**Finding the biaxial strain in the (0001) plane that gives Al3In2As5 (R3m) a chosen volume per atom**

Here we look for the biaxial strain in the (0001) plane at which the volume per atom of Al3In2As5 (R3m) equals 25.09 Å³, within 0.05 Å³, based on LDA calculations in VASP 6.6.1. Runs are available only at the following settings: 0, +1, +2 and +3 %.

Starting at 0 %, the calculation gives 24.42 Å³.

Going to +1 % is the natural next step, because the value is too low and stretching a crystal usually gives it more volume. The run at +1 % gives 24.77 Å³.

A linear estimate from the last two runs points to about +1.9 %. The run is made at +2 %, the nearest available setting, and yields 25.12 Å³.

The result lies within the tolerance, and the search is finished.